This entry tracks a search over share of Cs replaced by Rb for Cs4Au7Sn2 (R-3m). The target is a mean nearest-neighbour distance of 2.9168 Å within 0.0010 Å, and each run uses PBEsol in VASP. Available settings for the runs: 0, 25, 50, 75 and 100 %, and no others.

First run at 50 %: 2.9312 Å. The value lies above the target. Since one run cannot tell which direction helps, a second is made at 75 %, with 2.9241 Å.

Going further in the same direction, to 100 %, gives 2.9173 Å, since the last step did not go far enough. That meets the target: 100 % gives 2.9173 Å, after three runs in total.

Every run mentioned above appears in the table below, in run order.

| share replaced (%) | mean nearest-neighbour distance (Å) |
|---|---|
| 50 | 2.9312 |
| 75 | 2.9241 |
| 100 | 2.9173 |